# Crystals that contain tantalum: looking for a suitable mean nearest-neighbour distance

I looked for one of 16 crystals that contain tantalum with a mean nearest-neighbour distance of 2.6482 Å within 0.0300 Å, calculating the candidates one by one with PET-OMAD-S in UPET 0.3.1.

The mean atomic mass of every candidate is already known and is listed below.

```
candidate,structure,mean atomic mass (u)
HfTaMoC3,Imm2,81.90
TiTa2WSi4,Pmm2,88.24
Ta2AsP,Imm2,116.95
Ta3NbC4,P4/mmm,85.47
TaVO5,Cm,44.56
Ta6SnPb,Pm-3,176.45
TaV,P4/nmm,115.95
LuTaO4,P2/c,69.99
TaNbO5,Pmc2_1,50.55
ZrHf2Ta3N6,P-62m,89.59
TaAl2,Cmmm,78.30
TaC,P6_3mc,96.48
TaNbMo2,P4/mmm,116.44
Ta4NbWC2N4,Imm2,90.05
TaWMo2N4,Pmm2,76.59
TaNb4N5,P-6m2,62.26
```

Earlier results for crystals that contain tantalum show that those with a higher mean atomic mass mostly have a larger mean nearest-neighbour distance, and I used that to guide the choice.

For TaNbO5, the first candidate, the mean nearest-neighbour distance came out as 1.8543 Å.

Too low, so I moved to a crystal with a higher mean atomic mass, namely TaNbMo2 (116.44 u), which gave 2.7636 Å.

Going by a straight line through the last two results, the target should lie at a mean atomic mass near 108.08 u. I chose TaV (115.95 u), the closest of those not yet tried, and got 2.6474 Å.

This crystal fits the target, so no further candidates needed checking.